The isotropic strain at which Al3V (I4/mmm) reaches a target volume per atom

The question was at which isotropic strain the volume per atom of Al3V (I4/mmm) comes to 14.19 Å³, within 0.07 Å³. We answered it with PBEsol calculations in the unnamed code. The accessible settings are restricted to -0.98, -0.59, 0 and +3.37 %.

The starting point was 0 %, which gave 14.41 Å³. So far the result is too high. It is known that a stretched lattice has more volume per atom. The search therefore moves to -0.98 %. There the value is 13.99 Å³. A straight line through the last two runs reaches the target at about -0.51 %. The nearest available setting is -0.59 %, which gave 14.16 Å³. This lies within the tolerance of the target value. No further runs are needed.